Runs with PBEsol in VASP 6.6.1 determine at which strain along [100] under uniaxial stress the minimum direct gap of Rb2CaHfSe4 (C2/m) equals 0.883 eV, within 0.007 eV. Only the settings 0, +1.2, +2.4 and +3.6 % are available for runs.

The first run, at 0 %, gives 0.977 eV.

Because the first run already sits at an extreme setting and its value is too high, the search can only move in one direction. The next run takes +2.4 % and yields 0.903 eV.

A straight line through the two latest results meets the target near +3.0 %, so the next run uses +3.6 % and returns 0.868 eV.

The target of 0.883 eV lies between the results for +2.4 % and +3.6 %, which are neighbouring settings, but neither result falls within the tolerance. The closest is +3.6 %, with 0.868 eV. A straight line between the two results reaches the target at about +3.1 %.